Finding the biaxial strain in the (001) plane that gives Mn2CrGaN (P4/mmm) a chosen maximum atomic spin moment

Let's find the biaxial strain in the (001) plane at which the maximum atomic spin moment of Mn2CrGaN (P4/mmm) hits 0.809 μB, within 0.010 μB. We use the unnamed code with LDA for each run. The list of possible settings is short: -3, -2, -1 and 0 %. Nothing outside that list can be run.

A first run at −1 % gives 0.953 μB.

The result is too high, and we need a second point to know which way to move. At −2 % we get 0.865 μB.

The linear estimate from the last two runs is about −2.6 %. We take −3 %, the nearest setting we have, which gives 0.805 μB.

This is close enough to 0.809 μB, and we can stop after three runs.